### Finding the shear strain between [001] and [110] that gives CaF2 (fluorite) a chosen minimum optical phonon frequency

For CaF2 (fluorite), the minimum optical phonon frequency should reach 253.1 cm⁻¹, within 2.0 cm⁻¹. The task is to find the shear strain between [001] and [110] at which this happens. Each run is an r2SCAN calculation in the unnamed code. Runs are possible only at the following settings: 0, +2.25, +4.5 and +6.75 %.

At 0 %, the first run gives 263.2 cm⁻¹. A value above the target at the end of the range leaves only one direction open. The run with +4.5 % comes next and gives 240.4 cm⁻¹. Following a straight line through the last two points, the target lies near +2.0 %. The next run is therefore at +2.25 %. It gives 251.8 cm⁻¹. This value is close enough to 253.1 cm⁻¹. No further runs are needed.